Which biaxial strain in the (001) plane gives ZrHf2TiO8 (P-42m) the mean nearest-neighbour distance we want?

The task is to find the biaxial strain in the (001) plane at which ZrHf2TiO8 (P-42m) has a mean nearest-neighbour distance of 1.9620 Å, within 0.0020 Å. I use SevenNet-l3i5 in SevenNet 0.13.0 for the calculations. You can choose among -4.5, -3, -1.5 and 0 %, since these are the settings at which runs can be done.

Starting at 0 %, I obtain 1.9982 Å. The value so far is too high. Since stretching a crystal usually moves its atoms apart, I know which side to search on, and I try −3 % next. It gives 1.9734 Å.

Drawing a straight line through the last two results, I expect the target near −4.4 %. I run the closest available setting, −4.5 %, and get 1.9617 Å. This is within the tolerance of the target, so I stop here after three runs.

Here are all of these runs in one table, in the order I carried them out.

| strain (%) | mean nearest-neighbour distance (Å) |
|---|---|
| 0 | 1.9982 |
| −3 | 1.9734 |
| −4.5 | 1.9617 |